Searching films that contain aluminium for a chosen ionisation energy

Which of 10 films that contain aluminium has an ionisation energy of 4.604 eV, within 0.060 eV? We calculate the ionisation energy one candidate at a time with PBE in CP2K. The calculations start from structures already relaxed with PBEsol. For each candidate, the table gives the band gap known from earlier calculations.

| candidate | crystal structure | film | band gap (eV) |
|---|---|---|---|
| Al2Ga3Sb4P(100) | Imm2 | 8.5 Å | 0.40 |
| AlGaIn2O6(11-20) | R-3 | 10.5 Å | 1.45 |
| AlGa2Bi3(100) | I-4m2 | 4.5 Å | 0.69 |
| Al3Ga2Sb5(100) | C2 | 9.7 Å | 0.53 |
| Al2BAs3(11-20) | P3m1 | 9.5 Å | 0.56 |
| AlGaInN3(010) | Cm | 6.5 Å | 1.28 |
| Sr3AlN3(0001) | P6_3/m | 13.3 Å | 0.65 |
| GaAl3N4(010) | Cm | 4.7 Å | 1.89 |
| Al2Ga3P4N(11-20) | R3m | 5.6 Å | 0.56 |
| MgAlInO4(11-20) | R3m | 6.6 Å | 1.95 |

To choose candidates, we use a trend from earlier results: among films that contain aluminium, a larger band gap mostly comes with a higher ionisation energy.

AlGaIn2O6(11-20) comes first. Its ionisation energy is 6.669 eV. We need a smaller band gap and take Al2Ga3Sb4P(100), with 0.40 eV. It returns 4.582 eV. This meets the target 4.604 eV, so this crystal is the one we look for. The search ends after two runs.